**Tuning the band gap of Al2O3 (R-3c) by biaxial strain in the (11-20) plane**

The question is at which biaxial strain in the (11-20) plane the band gap of Al2O3 (R-3c) equals 5.93 eV, to within 0.02 eV. It is answered by optB88-vdW calculations carried out in CP2K 2026.2. Runs are available only at the following settings: -0.75, 0, +0.75 and +1.5 %.

The initial calculation at 0 % yields 6.07 eV.

This is above the target. One run does not show in which direction to move, so a second run is made at −0.75 %. It gives 6.16 eV.

The last two results, joined by a straight line, put the target near +1.17 %. The run is made at +1.5 %, the closest available setting, and gives 5.74 eV.

From a linear estimate the target lies at about +0.48 %. At +0.75 %, the nearest available setting, the value is 5.92 eV.

This meets the target within the tolerance, which concludes the search.